Calculations with PBEsol in VASP 6.6.1 serve to locate the pressure at which Cu2PF (R-3m) reaches a lattice parameter c of 18.562 Å, within 0.009 Å. Runs are possible at 0, 2, 4 and 6 GPa only, so the answer has to be one of these settings.

With the setting at 0 GPa, the first result is 18.495 Å.

Starting at the edge of the range produced a result that was too low. The search therefore continues on the one remaining side with 2 GPa, for which the calculation gives 18.556 Å. With this value inside the tolerance, the search stops after two runs.